A crystal with a target minimum direct gap among crystals of space group Cm

Which of 13 crystals of space group Cm has a minimum direct gap of 0.55 eV, within 0.09 eV? I worked through them one at a time with r2SCAN+D3(BJ)-ATM calculations in the unnamed plane-wave code. I collected the volume per atom of the candidates from earlier calculations in this table:

```
candidate     volume per atom (Å³)
Ga7AsP6                       20.4
AlGa3As2P2                    21.3
W3SeS5                        18.7
ZrHf3Se3S5                    23.8
NbVO5                         13.0
WMo3S8                        18.1
Ga2SiGeO7                     10.9
CaMg2ZnCd2O6                  14.0
Ga5InP6                       20.9
In3BiTe5Se                    30.9
AlIn5As2P4                    25.4
In2SiGeO7                     12.4
B6PN5                          6.8
```

For crystals of space group Cm, earlier results show that those with a larger volume per atom mostly have a smaller minimum direct gap, so I used that to guide the choice.

First I calculated CaMg2ZnCd2O6 and got 1.79 eV. This is too high, so a crystal with a larger volume per atom is next: AlIn5As2P4, with 25.4 Å³. It gives 1.15 eV. Since the value is too high, the next choice is In3BiTe5Se, whose volume per atom is larger at 30.9 Å³. The result is 0.53 eV. So this crystal is the answer, after three runs.